For Al2Cu (I4/mcm), runs with EAM in LAMMPS were used to locate the biaxial strain in the (100) plane that gives a strain normal to the plane of 1.217 % ± 0.200 %. The search is restricted to the computed settings, namely -2.4, -1.2, +1.2 and +2.4 %.

The run at +2.4 %, the first of the series, gives -2.080 %. As a crystal that is stretched in a plane usually gets thinner across it, and the value obtained so far was too low, the search continued with -1.2 %. The result was 1.149 %. As the result falls within the tolerance, the search is complete.